### Crystals of space group P3m1 that contain carbon: search for a crystal with the required elastic constant C11

The objective was an elastic constant C11 of 224.05 GPa, within 10.00 GPa, from one of 10 crystals of space group P3m1 that contain carbon. Candidates were calculated one after another in the unnamed plane-wave code with PBEsol.

Earlier calculations had given the following values of formation energy for the candidates.

| candidate | formation energy (eV/atom) |
|---|---|
| V3Al2WC2 | -0.466 |
| TiNb2SiC4 | 0.014 |
| TiWSiC3 | 0.139 |
| Ta3VCN3 | -1.051 |
| HfMoCO | -1.021 |
| Ge3Pb2C | 0.605 |
| HfTa2SiC4 | -0.007 |
| AlWAsC | 0.350 |
| Hf2CrCN2 | -1.195 |
| TaNb2WC2 | -0.486 |

Previous results for crystals of space group P3m1 that contain carbon had shown that a higher formation energy was mostly accompanied by a lower elastic constant C11, and the next pick was based on this.

1. TiNb2SiC4 was calculated first. Its elastic constant C11 came out at 287.59 GPa.
2. The value was above the target. AlWAsC followed, with a higher formation energy of 0.350 eV/atom, and yielded 219.01 GPa.

This crystal matched the requirement, and the search ended after two runs.